This section describes a search among 11 crystals of space group C2/m for a refractive index of 2.860 (tolerance 0.020). Candidates were calculated sequentially with r2SCAN in the unnamed code. The following table lists, for each candidate, the minimum direct gap established in earlier calculations.

| candidate | minimum direct gap (eV) |
|---|---|
| Si3SnO8 | 4.32 |
| Y2InCu3O6 | 2.18 |
| MgZn4O5 | 2.41 |
| ZnCd2C3N6 | 2.85 |
| Y2Si2S7 | 2.31 |
| ThTi2O6 | 3.70 |
| ThHf2O6 | 5.67 |
| NaLi2Bi3S6 | 1.82 |
| CaC2 | 3.10 |
| Sr4TiSnO8 | 3.67 |
| ThZr2O6 | 5.21 |

Earlier results for crystals of space group C2/m show that those with a larger minimum direct gap mostly have a lower refractive index, and this trend was used to guide the choice of candidates.

Starting with ThTi2O6, the calculated refractive index is 2.248.

Since the result is too low, a candidate with a smaller minimum direct gap was selected, namely NaLi2Bi3S6 (1.82 eV), which gives 2.874.

The search thus ends with this crystal, whose value agrees with the target of 2.860 within the tolerance.